The target is a transverse strain of 0.20 % for Pd2GeBi (Cm), with an accepted deviation of 0.04 %. The required strain along [100] under uniaxial stress is found from a series of PET-MAD-S 1.6 calculations in UPET 0.3.1. Runs are restricted to the settings -1, -0.5, +0.5 and +1 %.

The first run is made at −1 % and gives 0.40 %.

The next setting is −0.5 %, since the value so far is too high and a crystal that is stretched in one direction usually shrinks across it. The run with −0.5 % returns 0.19 %. This is within the tolerance around the target of 0.20 %, and the search is ended after two runs.